Among 14 films with (11-20) faces, one with an electron affinity of 3.088 eV (tolerance 0.090 eV) is sought. The electron affinity is calculated candidate by candidate using r2SCAN in VASP 6.6.1. For reference, the table below lists the band gap of every candidate from previous calculations.

| candidate | crystal structure | film | band gap (eV) |
|---|---|---|---|
| Al4GaSb5(11-20) | R3m | 4.3 Å | 1.645 |
| SnPb4Se3S2(11-20) | R-3m | 8.5 Å | 1.163 |
| GaAlN2(11-20) | R3m | 7.8 Å | 2.319 |
| ZnGeN2(11-20) | R3m | 8.0 Å | 0.592 |
| ZrSiC2(11-20) | R3m | 8.2 Å | 0.916 |
| La2ZnNiO6(11-20) | R-3 | 8.2 Å | 0.742 |
| SiGe(11-20) | wurtzite | 9.9 Å, H-capped | 1.591 |
| K2PtC2(11-20) | P-3m1 | 5.1 Å | 0.854 |
| In5P3N2(11-20) | R3m | 5.8 Å | 0.690 |
| GaInAsN(11-20) | R3m | 5.4 Å | 0.366 |
| MgCdSe2(11-20) | R-3m | 3.9 Å | 1.680 |
| Ge(11-20) | P6_3/mmc | 8.0 Å, H-capped | 1.694 |
| Ge5C(11-20) | P3m1 | 3.8 Å | 0.533 |
| MgPbSe2(11-20) | R-3m | 8.1 Å | 2.136 |

In earlier results for films with (11-20) faces, those with a larger band gap have mostly had a smaller electron affinity. This trend, which holds for films with (11-20) faces, is used to guide the choice.

First, In5P3N2(11-20) is calculated: 4.478 eV. Since this lies above the target, the next candidate is SiGe(11-20), with a larger band gap of 1.591 eV. It gives 3.134 eV. This is the crystal that matches 3.088 eV, so the search finishes here.